At which pressure does Ti4Al3CoCu8 (P4/mmm) have a lattice parameter a of 2.819 Å? Tolerance 0.004 Å. Runs use r2SCAN in the unnamed code. Settings are limited to 0, 4, 8, 12 and 16 GPa. Other values cannot be run.

First run at 0 GPa: 2.887 Å. So far the value is too high. We know that pressure usually shortens the lattice parameters. That points to 8 GPa, which gives 2.838 Å.

By a straight line through the last two points, the target lies at about 11.1 GPa. The run at 12 GPa, the closest setting available, gives 2.817 Å. This is within the tolerance of the target. The search ends.